Using PET-OMAD-S in UPET, I searched for the pressure at which Al (fcc) has a density of 2.968 g/cm³, within 0.020 g/cm³. Only the settings 0, 3, 6 and 12 GPa are open to calculation here.

My first run was at 0 GPa, and the result is 2.769 g/cm³.

The current value is too low. From physics, pressure raises the density. The next setting is therefore 6 GPa, and there the value is 2.956 g/cm³. This is within the tolerance, so I ended the search here.